We search 12 films with (11-20) faces for one with a surface energy of 1.313 J/m², within 0.080 J/m². Each candidate is calculated separately with PBE in the unnamed plane-wave code.

We already have the mean nearest-neighbour distance of every candidate from earlier calculations. The table shows them.

\begin{tabular}{lrrr}
\hline
candidate & crystal structure & film & mean nearest-neighbour distance (Å) \\
\hline
Mg4TeSe3(11-20) & R3m & 8.7 Å & 2.5665 \\
CoRh(11-20) & WC type & 8.0 Å & 2.4849 \\
Cd3TeS2(11-20) & P-3m1 & 8.0 Å & 2.6018 \\
Zn3CdO4(11-20) & P3m1 & 8.4 Å & 1.9718 \\
ZnSiSb2(11-20) & R3m & 4.3 Å & 2.5433 \\
Zn2Cu5(11-20) & R-3m & 6.6 Å & 2.5067 \\
ZrTiInN(11-20) & P-6m2 & 4.8 Å & 2.2865 \\
Co3Ge2(11-20) & P-6m2 & 3.9 Å & 2.4149 \\
VSiC2(11-20) & P3m1 & 4.7 Å & 1.8524 \\
ScSb3Te2Se(11-20) & R3m & 10.4 Å & 2.7845 \\
Mg2Cd2TeSe3(11-20) & P3m1 & 8.8 Å & 2.6056 \\
CuAuSn2(11-20) & P-6m2 & 8.6 Å & 2.6637 \\
\hline
\end{tabular}

We use a trend from earlier results for films with (11-20) faces: where the mean nearest-neighbour distance is larger, the surface energy is mostly lower. The first candidate is CoRh(11-20). Its surface energy comes out as 2.317 J/m². Too high. Next is CuAuSn2(11-20), whose mean nearest-neighbour distance is larger, at 2.6637 Å. The result is 0.679 J/m². A line through the last two points suggests a mean nearest-neighbour distance of roughly 2.5945 Å. Among those left, Cd3TeS2(11-20) is closest at 2.6018 Å and gives 0.323 J/m². For Cd3TeS2(11-20), the value moved away from the target. The mean nearest-neighbour distance does not explain everything, so we keep searching. Since the result is too low, the next candidate has a smaller mean nearest-neighbour distance: Zn2Cu5(11-20), at 2.5067 Å, giving 1.350 J/m². This crystal is the one we were looking for.